## Volume per atom of Na2CO3 (C2/m) as a function of biaxial strain in the (001) plane

Goal: the biaxial strain in the (001) plane where Na2CO3 (C2/m)'s volume per atom comes to 11.64 Å³, within 0.02 Å³. Calculations are done with PBEsol in SIESTA. Runs are possible only at -1.5, -0.75, 0, +0.75 and +1.5 %.

The calculation at -1.5 % comes first. It gives 11.28 Å³. At this point the value is too low. The next setting follows from a known fact: stretching a crystal usually gives it more volume. So we take 0 %. This gives 11.46 Å³.

Draw a straight line through the last two results. It meets the target near +1.50 %. So the next run is at +1.5 %, which gives 11.64 Å³. This meets the target 11.64 Å³. No further runs are needed.